## Matching a desired ionisation energy within a set of films with (11-20) faces that contain arsenic

This section shows how to search a set of 11 films with (11-20) faces that contain arsenic for an ionisation energy of 5.153 eV, within 0.030 eV. The ionisation energy of each candidate is calculated in turn with WC in SIESTA 5.4.2. It should be mentioned that the crystal structures were taken from an earlier relaxation with PBEsol. The table below lists the band gap of each candidate, as known from earlier calculations.

\begin{tabular}{lrrr}
\hline
candidate & crystal structure & film & band gap (eV) \\
\hline
AlAs(11-20) & wurtzite & 4.0 Å & 2.02 \\
Ga3AlAs4(11-20) & P3m1 & 10.0 Å & 1.31 \\
GaIn2SbAs2(11-20) & P3m1 & 6.5 Å & 0.36 \\
CaCd2As2(11-20) & P-3m1 & 4.4 Å & 1.31 \\
GaIn4As5(11-20) & R3m & 8.5 Å & 1.02 \\
Tl3AsSe3(11-20) & R3m & 9.8 Å & 1.08 \\
GaAs(11-20) & wurtzite & 8.0 Å & 1.47 \\
Ga5As4P(11-20) & R3m & 4.0 Å & 1.65 \\
AlGaSbAs(11-20) & P3m1 & 6.3 Å & 0.48 \\
Ga5SbAs4(11-20) & R3m & 6.1 Å & 0.17 \\
Al4GaAs2P3(11-20) & R3m & 7.9 Å & 1.13 \\
\hline
\end{tabular}

Among films with (11-20) faces that contain arsenic, a larger band gap has mostly gone together with a higher ionisation energy in earlier results. This helps us decide which candidate to try next.

A first calculation is made for CaCd2As2(11-20). The result is 4.686 eV. Because this is too low, the next run is for AlAs(11-20), a crystal with a larger band gap (2.02 eV). It yields 5.635 eV. The last two results define a straight line, which reaches the target at a band gap of approximately 1.66 eV. The remaining candidate nearest to this is Ga5As4P(11-20), with 1.65 eV, and it gives 5.207 eV. Assuming a straight line through the two most recent points, the target should correspond to a band gap of about 1.60 eV. We therefore calculate GaAs(11-20), whose band gap of 1.47 eV is closest, and obtain 5.172 eV. This crystal meets the target within the tolerance, which concludes the search.